**The biaxial strain in the (11-20) plane at which HgS (P3_221) reaches the wanted volume per atom**

The volume per atom of HgS (P3_221) should come to 25.91 Å³, within 0.06 Å³. I searched for the biaxial strain in the (11-20) plane that does this, using HSE06+D3 in VASP. Keep in mind that the settings are limited to -1.5, -0.75, 0, +0.75 and +1.5 %.

I began with a run at 0 %. It came out at 25.40 Å³. We are too low at this point. It is known that stretching a crystal usually gives it more volume. That points to +0.75 %, which gives 25.72 Å³. A linear estimate from the last two runs puts the target near +1.20 %. I used +1.5 %, the closest setting available. The result was 26.02 Å³. Neither +0.75 % nor +1.5 % is within the tolerance, though 25.91 Å³ lies between their results. They are neighbours, so nothing is left to try. The nearer one is +1.5 %, at 26.02 Å³. A linear estimate gives about +1.23 %.

For reference, this is the full list of runs in the order they were done.

\begin{tabular}{lr}
\hline
strain (\%) & volume per atom (Å³) \\
\hline
0 & 25.40 \\
0.75 & 25.72 \\
1.5 & 26.02 \\
\hline
\end{tabular}